Which of 16 crystals that contain sulfur has a maximum zone-centre phonon frequency without LO shift of 235 cm⁻¹, within 10 cm⁻¹? Each candidate is calculated in turn. The calculations use PBEsol in GPAW.

Each candidate's mean atomic mass is given in the following table.

```
candidate          mean atomic mass (u)
Hg4TeSeS2 (P3m1)                    134
TiPbSO2 (P4/mmm)                     64
LiSbS2 (P-3m1)                       48
AlTlSeS (R3m)                        86
InAsS4 (I-4)                         53
Ti2SO (Imm2)                         36
CdSnS2 (R-3m)                        74
Mg2Hg2SeS3 (P3m1)                    78
Na5LiS6 (Amm2)                       26
Ge2SnS3 (P3m1)                       60
CdHgS2 (R3m)                         94
LiZnPS4 (I-4)                        33
InSbS2 (P-6m2)                       75
Hg2TeS (P-4m2)                      140
TlBiS2 (R-3m)                       119
Cd2SeS (R3m)                         84
```

Earlier results cover crystals that contain sulfur. In them, a lower maximum zone-centre phonon frequency without LO shift usually accompanies a higher mean atomic mass. That trend guides which candidate comes next.

First candidate: Ge2SnS3. The calculation gives 255 cm⁻¹.

The result is too high. Next comes TiPbSO2, with a higher mean atomic mass of 64 u. Its value is 387 cm⁻¹.

With TiPbSO2, the result drifted away from the target. So the mean atomic mass is only a rough guide. The search goes on. As the last result is too high, we pick TlBiS2, whose mean atomic mass of 119 u is higher, and find 236 cm⁻¹.

This is the crystal sought. The search is complete.